Search over biaxial strain in the (0001) plane for a target density in ZrHfC2 (R-3m)

This section describes a search for the biaxial strain in the (0001) plane that brings the density of ZrHfC2 (R-3m) to 9.359 g/cm³, within a tolerance of 0.020 g/cm³. All runs used PET-MAD-S 1.6 in UPET. Runs could be performed only at 0, +1, +2 and +3 %.

At 0 %, the first calculation yields 9.501 g/cm³. Our value is too high. We know that stretching a crystal usually lowers its density, so the next setting to try is +2 %, and it yields 9.233 g/cm³. Fitting a straight line to the last two points gives an estimate of about +1.1 %. The next run is at the nearest available setting, +1 %, and gives 9.365 g/cm³. With this, the target of 9.359 g/cm³ is met within the tolerance, and the search is finished after three runs.

The following table gives the complete list of runs, kept in the order in which they were done.

| strain (%) | density (g/cm³) |
|---|---|
| 0 | 9.501 |
| 2 | 9.233 |
| 1 | 9.365 |